To find the biaxial strain in the (11-20) plane that brings the mean nearest-neighbour distance of Si5Ge6C (P3m1) to 2.274 Å (tolerance 0.002 Å), we ran a series of PBEsol calculations in VASP 6.6.1. Only the settings -2.4, -1.6, -0.8 and 0 % are accessible in the present set of runs.

Our initial setting of 0 % gives 2.293 Å. At this stage the result was too high. It is known that stretching a crystal usually moves its atoms apart, so −0.8 % was chosen next, giving 2.281 Å. Linear estimation from the last two results places the target near −1.27 %, so we ran −1.6 %, which yields 2.270 Å. Neither −1.6 % nor −0.8 %, which are neighbouring settings, gives a result within the tolerance, although the target of 2.274 Å lies between their values. The closest result is that of −1.6 %, namely 2.270 Å. A linear estimate between the two points gives about −1.31 %.

A full record of the runs, kept in the order of execution, is given in the table below.

| strain (%) | mean nearest-neighbour distance (Å) |
|---|---|
| 0 | 2.293 |
| −0.8 | 2.281 |
| −1.6 | 2.270 |